For Sb8TeSe3 (P3m1), the biaxial strain in the (0001) plane is sought at which the mean nearest-neighbour distance equals 2.8968 Å to within 0.0020 Å. The runs were made in Quantum ESPRESSO with PBE. The runs are limited to -3.6, -2.4, -1.2 and 0 %, and no other settings can be calculated.

A first run was made at 0 %, giving 2.9324 Å. Because stretching a crystal usually moves its atoms apart, a value that is too high indicates on which side the next setting should lie. The run is therefore made with -2.4 %. It gives 2.9090 Å. Drawing a straight line through the last two results gives about -3.7 % for the target. At -3.6 %, the nearest setting available, 2.8981 Å was found. The tolerance is met, so the search is ended here.

The table below lists every run described above, in chronological order.

```
strain (%)  mean nearest-neighbour distance (Å)
0                                        2.9324
-2.4                                     2.9090
-3.6                                     2.8981
```